### Finding the biaxial strain in the (001) plane at which ZrHf2TiO8 (Pmm2) reaches the wanted strain normal to the plane

The task was to find, by calculation with PBEsol in CP2K, the biaxial strain in the (001) plane at which ZrHf2TiO8 (Pmm2) has a strain normal to the plane of -1.7 % within 0.3 %. Keep in mind that we can run it at -2, -1, +1 and +2 %, and at no other setting.

I started at +2 %, which gave -3.2 %. The value so far is too low. Since a crystal that is stretched in a plane usually gets thinner across it, the next setting belongs on the side that corrects this, so I tried +1 %, which gives -1.6 %. That meets the target within the tolerance, so there was no need to go further. In all, the search used two runs.